Finding a target maximum zone-centre phonon frequency without LO shift among crystals that contain barium

We search 12 crystals that contain barium for one whose maximum zone-centre phonon frequency without LO shift equals 266.8 cm⁻¹ within 30.0 cm⁻¹. Each candidate requires a calculation with PET-OMAD-S, carried out in UPET.

For each candidate, the mean nearest-neighbour distance has already been calculated. These values are collected in the following table.

| candidate | structure | mean nearest-neighbour distance (Å) |
|---|---|---|
| CsBaInP2 | P-4m2 | 3.06 |
| BaGe2 | CdI2 type | 2.82 |
| BaTiO3 | cubic perovskite | 2.15 |
| BaZnAsF | P4/nmm | 2.59 |
| BaNa2 | P6_3/mmc | 3.77 |
| BaPb | Cmcm | 3.37 |
| BaWO4 | I4_1/a | 1.95 |
| BaScGeH | P-6m2 | 2.51 |
| BaCaTi2O6 | Fm-3m | 2.12 |
| BaMg2N2 | P2/m | 2.19 |
| Ba5Ge3H | I4/mcm | 2.81 |
| BaHCl | P6_3/mmc | 2.77 |

In earlier results for crystals that contain barium, the mean nearest-neighbour distance and the maximum zone-centre phonon frequency without LO shift mostly move in opposite directions: a larger mean nearest-neighbour distance goes with a lower maximum zone-centre phonon frequency without LO shift. This is used to select the next candidate.

1. For Ba5Ge3H, taken first, the result is 705.0 cm⁻¹.
2. The value is above the target, which points to a larger mean nearest-neighbour distance. Accordingly, BaNa2 (mean nearest-neighbour distance 3.77 Å) is calculated and gives 144.5 cm⁻¹.
3. From the last two results, a linear estimate places the target near a mean nearest-neighbour distance of 3.56 Å. BaPb, with 3.37 Å, is the nearest candidate left and gives 103.4 cm⁻¹.
4. For BaPb, the value moved away from the target, contrary to the rule of thumb. Evidently the mean nearest-neighbour distance does not decide the outcome alone, and the search goes on. Since the value lies below the target, CsBaInP2 follows, with its smaller mean nearest-neighbour distance of 3.06 Å. It yields 275.3 cm⁻¹.

This agrees with the target of 266.8 cm⁻¹ within the tolerance, which identifies the crystal sought after four runs.